Finding the thickness of a film with (110) faces that gives CdO (zinc blende) a chosen electron affinity

At which thickness of a film with (110) faces does the electron affinity of CdO (zinc blende) reach 5.16 eV, within 0.02 eV? This section answers the question with PBEsol calculations in Quantum ESPRESSO 7.5. Keep in mind that the settings are fixed in advance. Only 5.4, 7.2, 9 and 10.8 Å can be used.

The first run, at 9 Å, gives 5.23 eV. The result lies too high. One point alone does not show the trend, so we add a run at 10.8 Å, which yields 5.36 eV.

That step moved away from the target. We therefore go to the other side, to 5.4 Å, which gives 4.82 eV. The target is bracketed by the runs at 5.4 Å and 9 Å. A run at 7.2 Å, in between, gives 5.17 eV. Since this is close enough to 5.16 eV, the search is complete.